### Search for a wanted electron mean free path at 300 K among crystals that contain lutetium

We look for a crystal with an electron mean free path at 300 K of 11.5 nm, within 0.6 nm, among 16 crystals that contain lutetium. Candidates are calculated one at a time with PBEsol, using the unnamed code. From earlier calculations, the Drude plasma energy is already known for each candidate. The values are as follows.

| candidate | structure | Drude plasma energy (eV) |
|---|---|---|
| LuPt3 | Cu3Au type | 4.910 |
| LuNi2B2C | I4/mmm | 4.676 |
| LuIn3 | Cu3Au type | 6.647 |
| LuRh3B | Pm-3m | 3.796 |
| LuB2 | P6/mmm | 5.909 |
| LuRu2Si2 | I4/mmm | 4.729 |
| LuCu2Si2 | I4/mmm | 4.860 |
| LuPd3 | Cu3Au type | 4.850 |
| LuAl2 | cubic Laves | 4.160 |
| LiLu | CsCl type | 3.770 |
| Lu3MgO | Pm-3m | 3.373 |
| LuAu2 | I4/mmm | 5.158 |
| Lu3Sb2S | P-3m1 | 3.568 |
| Lu2AlSi2 | Immm | 4.369 |
| LuH2 | fluorite | 5.134 |
| LuAg | CsCl type | 5.340 |

The selection is guided by a trend seen in earlier results for crystals that contain lutetium: a higher Drude plasma energy mostly comes with a longer electron mean free path at 300 K.

Starting with Lu2AlSi2, the calculated electron mean free path at 300 K is 7.9 nm. Since the value is too low, the next choice is LuPt3, with a higher Drude plasma energy of 4.910 eV. The result is 10.4 nm. A linear estimate from the last two results places the target near a Drude plasma energy of 5.148 eV. The closest remaining candidate is LuAu2 (5.158 eV), which gives 20.3 nm. This is too high, so the next candidate has a lower Drude plasma energy: LuH2, whose Drude plasma energy is 5.134 eV. It gives 11.8 nm. This is the crystal the search was looking for.